The aim is to find, among 13 crystals of space group Cm, one with a band gap of 0.471 eV (tolerance 0.100 eV). Candidates are calculated one by one using LDA in SIESTA. All structures were relaxed with PBEsol in an earlier step, and were not relaxed again for these calculations.

For reference, the mean atomic mass of every candidate is given below.

```
candidate	mean atomic mass (u)
Si5Ge3	45
Mg5SnO6	28
ZnCd2HgSe4	101
AlIn2BP4	49
Hg4TeSeS2	134
TiCrCN	31
Mg2Al3GaO8	23
Y3ScGa2N6	45
Ga3InO6	42
AlGaInBP4	43
Al2GaBN4	24
Al2GaBP4	32
VMn3In2B4	49
```

Among crystals of space group Cm, a higher mean atomic mass has mostly gone with a smaller band gap in earlier results. The search used this as a guide.

Starting with Al2GaBP4, the calculated band gap is 0.661 eV. As the result exceeds the target, the next candidate has a higher mean atomic mass. Ga3InO6 (42 u) yields 1.634 eV. The result for Ga3InO6 moved away from the target, against the rule of thumb, so mean atomic mass does not decide the matter on its own. The search continues. As the result exceeds the target, the next candidate has a higher mean atomic mass. AlIn2BP4 (49 u) yields 0.344 eV. The value is below the target, so Si5Ge3 is chosen for its lower mean atomic mass of 45 u. Its result is 0.485 eV. This crystal meets the target within the tolerance, and the search finished after four runs.